For CaPb3 (Cu3Au type), we look for the share of Pb replaced by Sn that brings the lattice parameter a to 4.865 Å, within 0.009 Å. The runs are done with r2SCAN in VASP. Runs can only be done at 0, 33.3, 66.7 and 100 %. Nothing in between is available.

The search begins at 66.7 %, with a result of 4.808 Å. Too low so far, and one run alone gives no direction. At 100 %, the second run yields 4.742 Å. The linear estimate from the last two runs puts the target near 38 %. We run at 33.3 %, the closest setting, and obtain 4.868 Å. That is close enough to the target of 4.865 Å, so the search stops here after three runs.